### Screening crystals that contain lead by Debye temperature

Among 13 crystals that contain lead, we look for one with a Debye temperature of 275 K within 7 K. PET-OMat-S calculations in UPET 0.3.1 handle one candidate after the other.

The table below shows the mean nearest-neighbour distance of each candidate, as found in earlier calculations.

| candidate | mean nearest-neighbour distance (Å) |
|---|---|
| Cs2SnPbI3Cl3 (Pmmm) | 3.17 |
| Pb4TeS3 (Pm-3m) | 3.09 |
| In5Fe6Pb (Immm) | 2.68 |
| Cu2PbO3 (Cmmm) | 2.04 |
| TiNbPb2O6 (P4/mmm) | 2.16 |
| YPbBi2 (P4/mmm) | 3.43 |
| PbSnS2 (P4/mmm) | 2.96 |
| BaPbS2 (P2_1/c) | 2.88 |
| Sn3PbSe4 (Pm-3m) | 3.05 |
| Fe2CoPb (F-43m) | 2.64 |
| Mn2HgPb (P4/mmm) | 2.93 |
| Pb2SeS (R-3m) | 3.04 |
| Si3Ge2Pb3C4 (Cm) | 2.09 |

Earlier results for crystals that contain lead show that those with a larger mean nearest-neighbour distance mostly have a lower Debye temperature. This guides the choice among the candidates. First, we calculate Pb4TeS3 and obtain 193 K. The result falls short of the target. We pick Fe2CoPb, with a smaller mean nearest-neighbour distance of 2.64 Å, and obtain 278 K. This is the crystal the search looks for, so the search stops.